## Finding the pressure at which Al6Cu2Rh (C2/m) reaches a target mean nearest-neighbour distance

We want the pressure at which Al6Cu2Rh (C2/m) has a mean nearest-neighbour distance of 2.41 Å, give or take 0.01 Å. To find it we run PBE calculations with VASP. We're limited here, because the only settings available for a run are 0, 5, 10 and 15 GPa.

Beginning at 0 GPa, the result is 2.51 Å. What we have so far is too high. Physics helps here: pressure usually brings the atoms closer together. Following that, the next setting is 5 GPa, and it gives 2.47 Å. The step was in the right direction but too small. At 10 GPa, further on, we get 2.44 Å. The linear estimate from the last two runs is about 15.0 GPa. We take 15 GPa, as close as we can get, which gives 2.41 Å. This lands close enough to 2.41 Å, so we are done after four runs.

Here are all of those runs again, listed in the order we did them.

```
pressure (GPa)  mean nearest-neighbour distance (Å)
0                                              2.51
5                                              2.47
10                                             2.44
15                                             2.41
```